Runs with PBE in SIESTA were used to locate the pressure at which the product of resistivity and mean free path of In (I4/mmm) equals 7.1 ×10⁻¹⁶ Ω m² to within 0.1 ×10⁻¹⁶ Ω m². The set of possible settings is fixed: 0, 2, 4 and 8 GPa.

I started at 0 GPa, which gives 7.5 ×10⁻¹⁶ Ω m².

The opening run was at the limit of the settings and gave too high a value. All other settings are therefore on the same side, and 4 GPa came next. It returned 6.8 ×10⁻¹⁶ Ω m².

From the last two runs, a linear estimate lands at about 2.3 GPa. At 2 GPa, the closest setting available, the result is 7.1 ×10⁻¹⁶ Ω m².

That is within the tolerance, so the search stops here.